**Search among crystals that contain tellurium for a given Young's modulus**

Task: among 13 crystals that contain tellurium, find one with a Young's modulus of 80.6 GPa (tolerance 2.0 GPa). Method: Stillinger-Weber, in LAMMPS 22 Jul 2025, one candidate per run.

The table lists the mean nearest-neighbour distance of each candidate as obtained in earlier calculations.

```
candidate,structure,mean nearest-neighbour distance (Å)
Zn4CdTe5,R3m,2.65
Hg5Te3Se2,I-4m2,2.71
Cd6TeSeS4,C222,2.57
Zn3CdTeSe3,R3m,2.52
CdHg4Te4S,Cm,2.69
Zn2Cd3Te5,R3m,2.71
Cd2TeS,P3m1,2.60
Zn3TeS2,Cmc2_1,2.41
Cd2HgTeSeS,C2,2.62
ZnHg3Te2Se2,Pm,2.62
Zn3CdTeS3,P3m1,2.42
Zn7Te2Se2S3,Imm2,2.43
Cd3HgTe3S,P3m1,2.69
```

Earlier results for crystals that contain tellurium show that those with a larger mean nearest-neighbour distance mostly have a lower Young's modulus. This guides the choice among the candidates.

Starting with Zn3CdTeS3, the Young's modulus comes out as 101.0 GPa. Too high, so a crystal with a larger mean nearest-neighbour distance is next: Zn3CdTeSe3, with mean nearest-neighbour distance 2.52 Å. It gives 79.5 GPa. This crystal is the one sought, and the search ends.